Finding the strain along [001] under uniaxial stress that gives ZnGeN2 (Pna2_1) the density we want

Our goal here is a density of 5.983 g/cm³ for ZnGeN2 (Pna2_1), within 0.005 g/cm³. We vary the strain along [001] under uniaxial stress and calculate each setting with r2SCAN in VASP. We can only run calculations at -1, 0, +1 and +2 %, so those are the settings we have to work with.

The first run, at 0 %, gives 6.052 g/cm³. Right now we are too high. Here the physics helps: stretching a crystal usually lowers its density. That points us to +1 %, which gives 6.017 g/cm³. Fitting a straight line to the last two results, we land at roughly +2.0 %. The closest setting is +2 %, and there we get 5.980 g/cm³. That falls inside the tolerance around the target, and we are done after three runs.